Tuning the volume per atom of Nb6SiC2N3 (Amm2) by strain along [001] under uniaxial stress

This search aimed to find the strain along [001] under uniaxial stress that brings the volume per atom of Nb6SiC2N3 (Amm2) to 12.160 Å³, within 0.009 Å³. All runs used PBE in VASP. Only the settings -0.8, 0, +0.8 and +1.6 % were available for the runs.

A first run was made at 0 % and gave 12.178 Å³. Because stretching a crystal usually gives it more volume and the last result was too high, the next setting followed directly: -0.8 %. Its run gave 12.131 Å³. Results for -0.8 % and 0 %, two neighbouring settings, enclosed the target of 12.160 Å³. Both lay outside the tolerance, so the search stopped without a match. Of the two, 0 % was closer with 12.178 Å³, and a linear estimate put the target at about -0.31 %.